Of 9 crystals of space group P-3m1, the one whose maximum zone-centre phonon frequency without LO shift equals 338.52 cm⁻¹ to within 20.00 cm⁻¹ is to be identified. Calculations are done singly, with PET-MAD-S 1.6+D3(BJ) using UPET 0.3.1.

The candidates and their known values of the mean atomic mass are listed below.

| candidate | mean atomic mass (u) |
|---|---|
| HfTiS4 | 59.1 |
| Bi3Te2S | 152.4 |
| YIn2N3 | 60.1 |
| Mg3Sb2 | 63.3 |
| TiSn2Se2S4 | 63.5 |
| YAl2N3 | 30.8 |
| LiSbS2 | 48.2 |
| YGa2N3 | 45.1 |
| YSc2N3 | 36.8 |

Earlier results for crystals of space group P-3m1 show that those with a higher mean atomic mass mostly have a lower maximum zone-centre phonon frequency without LO shift. This trend guides the choice of candidates here.

For Bi3Te2S, the first candidate, the calculation gave 221.10 cm⁻¹.

The value lies below the target. The next calculation was for TiSn2Se2S4, which has a lower mean atomic mass (63.5 u), and the result was 352.05 cm⁻¹.

This identifies the crystal in question, and no further candidates were examined.